A screen of crystals that contain rubidium by transverse speed of sound

Which of 9 crystals that contain rubidium had a transverse speed of sound of 2.522 km/s, within 0.040 km/s? The transverse speed of sound was calculated for one candidate at a time with rev-vdW-DF2 in CP2K 2026.2.

The table gives the mean atomic mass of each candidate, known in advance.

\begin{tabular}{lrr}
\hline
candidate & structure & mean atomic mass (u) \\
\hline
CsRbPdIBr5 & Imm2 & 94.58 \\
RbCdBr3 & cubic perovskite & 87.52 \\
Rb2Ge2I3Cl3 & Pmmm & 80.32 \\
CsRbNaScF6 & P4/nmm & 40.03 \\
Rb2Sr2I3Cl3 & Pmmm & 83.32 \\
CsRbCd2Br6 & Fm-3m & 92.26 \\
RbF & rock salt & 52.23 \\
Rb2Te & antifluorite & 99.51 \\
Rb2Ca2BrCl5 & Cmmm & 50.82 \\
\hline
\end{tabular}

Earlier results for crystals that contain rubidium showed that those with a higher mean atomic mass mostly had a lower transverse speed of sound, and this guided the choice.

The first candidate was CsRbCd2Br6, with a transverse speed of sound of 1.738 km/s. With the result too low, the next pick was Rb2Ca2BrCl5, whose mean atomic mass was lower at 50.82 u. It gave 2.294 km/s. The result fell short, so a crystal with a lower mean atomic mass came next. CsRbNaScF6, at 40.03 u, gave 2.543 km/s. This was the crystal in question, since its value lay within the tolerance of the target.